Among 11 point defects in crystals that contain nitrogen, find one with a change in volume per atom of 9.9 % (tolerance 0.5 %). Calculations: PBE in VASP 6.6.1, one candidate per run. Earlier calculations give the distance to the site's neighbours of each candidate:

```
candidate   crystal structure                      defect  mean distance to neighbours (Å)
Ga3AlN4                  Cmmm                       25% C                           2.1380
Si2N2O                 Cmc2_1   B-doped, cell of 30 atoms                           1.5635
GaAlN2                  P-4m2  Ge-doped, cell of 32 atoms                           2.2959
Hf2Ti2AlN3           P6_3/mmc                      25% Zr                           2.2867
ZrTiN2                   R-3m   F-doped, cell of 28 atoms                           2.4100
Li16Nb2N8O                R-3  Pb-doped, cell of 27 atoms                           2.9152
YScAlN3                  P3m1   O-doped, cell of 24 atoms                           2.3362
Sc2InN3                 P-3m1  Ti-doped, cell of 36 atoms                           2.1726
Ti4C3N                   R-3m  Cl-doped, cell of 32 atoms                           2.3850
Ga5In3N8                 P3m1                    16.7% Zn                           2.0390
YScGa4N6                   Cm                     8.33% C                           2.1993
```

Earlier results for point defects in crystals that contain nitrogen show that a larger distance to the site's neighbours mostly goes with a larger change in volume per atom, which guides the choice here.

First candidate B-doped Si2N2O, result -2.5 %. Fell short. Next, Ti-doped Sc2InN3, whose distance to the site's neighbours is larger at 2.1726 Å, gives -1.0 %. As the value fell short of the target, Pb-doped Li16Nb2N8O, whose distance to the site's neighbours is larger at 2.9152 Å, was calculated next and gave 23.4 %. Linear estimate: the target sits at a distance to the site's neighbours near 2.5043 Å. Of the remaining candidates, F-doped ZrTiN2 (2.4100 Å) is closest, giving 1.5 %. Short answer: no hit. If the results so far and the search rule hold, the wanted crystal should have its distance to the site's neighbours between 2.4100 Å and 2.9152 Å, and the untried candidates all lie outside that range. Closest result: F-doped ZrTiN2 with 1.5 %.